At which pressure the volume per atom of ZnHgTeS (R3m) reaches 24.193 Å³, within 0.200 Å³, is determined below by a series of PET-MAD-S 1.6 calculations in UPET 0.3.1. The available runs are restricted to the settings 0, 2, 4, 6 and 8 GPa.

The initial run is made at 0 GPa and gives 27.189 Å³.

It is known that pressure lowers the volume per atom. With the present value too high, the appropriate next setting is 2 GPa, and it gives 26.216 Å³.

Drawing a straight line through the two most recent results gives about 6.2 GPa for the target. The run at 6 GPa, the nearest available setting, gives 24.740 Å³.

A linear estimate from the last two runs places the target near 7.5 GPa. The closest setting available, 8 GPa, yields 24.156 Å³.

With this result the target of 24.193 Å³ is met within the tolerance, and the search ends.